### Screening crystals of space group R3m by minimum optical phonon frequency

The task was to find, among 14 crystals of space group R3m, one whose minimum optical phonon frequency was 96 cm⁻¹ within 3 cm⁻¹. Candidates were calculated one at a time with r2SCAN in the unnamed plane-wave code. From earlier calculations, the candidates had the following values of volume per atom:

```
candidate,volume per atom (Å³)
AlIn4Sb3As2,31.330
Hf2GeSn,22.404
Al4CdAs4S,23.268
Mg2Cd2TeS3,26.239
Ge5Sn3,27.435
GaN,11.372
Al5SbAsP3,22.633
Ge11Pb3,26.616
Mg4CdSe2S3,24.609
TiSiC2,11.710
LiInTe2,33.118
GaIn4AsP4,25.180
MgZn4S5,20.168
In2O3,13.425
```

The choice was guided by earlier results for crystals of space group R3m: a larger volume per atom mostly went with a lower minimum optical phonon frequency.

We started with MgZn4S5, which gave 45 cm⁻¹.

The value fell short of the target, so we moved to a smaller volume per atom and took TiSiC2 (11.710 Å³), which gave 181 cm⁻¹.

This was too high, so the next candidate had a larger volume per atom: In2O3, at 13.425 Å³. It gave 94 cm⁻¹.

This was the crystal the search had been looking for, found after three runs.